One at a time, 11 crystals that contain nitrogen are calculated with SevenNet-l3i5 in SevenNet until one reaches an elastic constant C33 of 691.42 GPa, within 20.00 GPa.

For each candidate, the volume per atom from earlier calculations is as follows:

```
candidate,structure,volume per atom (Å³)
ScAlN2,P4/mmm,10.2
KN3,R-3m,21.4
ZrHfNbN3,I4mm,11.7
Hf4Al2CN,P-3m1,16.5
HfWN2,P-3m1,11.3
Sn3N4,P31c,17.5
VMoN2,P3m1,9.6
Sc4GaN5,I4/mmm,11.3
Zr2TiN2O,I4/mmm,11.5
ScIn3N4,P3m1,15.7
ZrTaNb2N4,P3m1,11.2
```

In earlier results for crystals that contain nitrogen, those with a larger volume per atom mostly have a lower elastic constant C33. The choice of candidate follows this trend.

The first run, on Hf4Al2CN, yields 227.08 GPa.

This is too low, so the next candidate has a smaller volume per atom: VMoN2, at 9.6 Å³. It gives 690.95 GPa.

This crystal is the one sought, and the search ends.